Among 10 crystals that contain magnesium, we seek one with a minimum direct gap of 1.2 eV (within 0.1 eV). Candidates are calculated singly, with LDA in GPAW, until one meets this. All structures had first been relaxed with PBE+D3(BJ), and the calculations were then done on them.

As a guide, the table below shows the mean atomic mass of each candidate, known beforehand.

| candidate | mean atomic mass (u) |
|---|---|
| MgPbO2 (P4mm) | 65.9 |
| MgSnO2 (P4/nmm) | 43.8 |
| MgZnSn2O4 (P4mm) | 48.9 |
| MgCl2 (R-3m) | 31.7 |
| MgI2O6 (P3) | 41.6 |
| MgCl2 (Ibam) | 31.7 |
| Mg4H2O5 (P-3m1) | 16.3 |
| MgCdSn2O4 (Pm) | 54.8 |
| MgCdH4O4 (C2/m) | 20.5 |
| Mg2SiSe6S (R3) | 58.3 |

The choice is guided by earlier results for crystals that contain magnesium, in which those with a higher mean atomic mass mostly have a smaller minimum direct gap.

For the first candidate, MgI2O6, the minimum direct gap comes out at 2.8 eV. The result is above the target. We therefore move to a higher mean atomic mass and take Mg2SiSe6S (58.3 u), which gives 0.9 eV. Assuming a straight line through the last two results gives an estimated mean atomic mass of 55.7 u. Of the candidates still open, MgCdSn2O4, with 54.8 u, is closest. It gives 1.1 eV. The result fits the target, so this is the crystal in question. In all, three runs were made.